**Screening of crystals with the wurtzite structure for a target elastic constant C33**

This section searches 11 crystals with the wurtzite structure for one with an elastic constant C33 of 153.5 GPa to within 10.0 GPa, calculating the elastic constant C33 of each candidate in turn with AM05 in SIESTA.

Earlier calculations give the following values of the volume per atom for the candidates.

| candidate | volume per atom (Å³) |
|---|---|
| InN | 15.81 |
| GaSb | 29.24 |
| GaN | 11.50 |
| CdTe | 35.19 |
| GaAs | 23.20 |
| CdS | 25.33 |
| BSb | 18.17 |
| InP | 25.94 |
| AlN | 10.50 |
| CdSe | 29.05 |
| AlSb | 29.68 |

In earlier results for crystals with the wurtzite structure, volume per atom and elastic constant C33 mostly move in opposite directions, with a larger volume per atom corresponding to a lower elastic constant C33. Candidates are chosen accordingly.

1. GaSb is taken first. Result: 110.3 GPa.
2. This is too low, so a crystal with a smaller volume per atom is next: InP, with a volume per atom of 25.94 Å³. It gives 126.2 GPa.
3. By a linear estimate, the target corresponds to a volume per atom of roughly 20.27 Å³. Of those left, BSb, at 18.17 Å³, is the closest and yields 255.7 GPa.
4. Linear estimate from the last two points: target at a volume per atom of about 24.30 Å³. Closest remaining candidate: CdS, at 25.33 Å³. Result: 85.7 GPa.
5. A straight line through the last two results puts the target at a volume per atom of about 22.47 Å³. Of the remaining candidates, GaAs comes nearest (23.20 Å³). It gives 148.3 GPa.

This crystal satisfies the tolerance for the target value 153.5 GPa, which ends the search after five runs.